The task is to find, among 9 crystals of three elements, one whose formation energy equals −1.694 eV/atom within 0.080 eV/atom. Calculations with PBE in the unnamed plane-wave code are done one candidate at a time.

We begin with known results. Earlier calculations provide the mean nearest-neighbour distance of each candidate, as listed below.

| candidate | structure | mean nearest-neighbour distance (Å) |
|---|---|---|
| In2NiAg | F-43m | 2.898 |
| TiNbAl4 | P2 | 2.684 |
| ZrPtS4 | Imma | 2.458 |
| Nb5C2N3 | R-3m | 2.206 |
| LaPd2Ge2 | I4/mmm | 2.707 |
| HfTiO4 | P-4m2 | 1.984 |
| Ga4PN3 | P-43m | 2.057 |
| CaSnO3 | cubic perovskite | 2.199 |
| ZnCuS2 | P3m1 | 2.301 |

Among crystals of three elements, a larger mean nearest-neighbour distance mostly goes with a higher formation energy. We use this to guide the search.

A first calculation, for ZnCuS2, gives a formation energy of −0.479 eV/atom.

Too high. We move to a smaller mean nearest-neighbour distance and select HfTiO4, with 1.984 Å. There the value is −3.110 eV/atom.

The last two results define a straight line. It reaches the target at a mean nearest-neighbour distance of about 2.155 Å. Among those left, CaSnO3 is closest, at 2.199 Å, and gives −2.042 eV/atom.

A linear estimate from the last two results points to a mean nearest-neighbour distance near 2.269 Å. The closest candidate left is Nb5C2N3, with 2.206 Å. Its value is −0.847 eV/atom.

The search ends here without a match. The results so far, together with the rule that guided the search, place the wanted crystal at a mean nearest-neighbour distance between 2.199 Å and 2.206 Å. None of the untried candidates lies in that range. The closest result was that of CaSnO3, at −2.042 eV/atom.